### Controlling the density of NaLaTi2O6 (Fm-3m) through the pressure

A search was made for the pressure at which the density of NaLaTi2O6 (Fm-3m) equals 5.05 g/cm³ to within 0.02 g/cm³, using SevenNet-0 as implemented in SevenNet. Only the settings 0, 1.5, 3 and 6 GPa can be examined, as the runs are restricted to these values.

Starting at 3 GPa, the calculation gives 5.02 g/cm³.

It is known that pressure raises the density. As the result so far was too low, the search continued with 6 GPa, yielding 5.10 g/cm³.

The neighbouring settings 3 GPa and 6 GPa enclose the target of 5.05 g/cm³, yet both results miss it by more than the tolerance. The best available choice is therefore 3 GPa, which gives 5.02 g/cm³. A straight line between the two results meets the target near 4.1 GPa.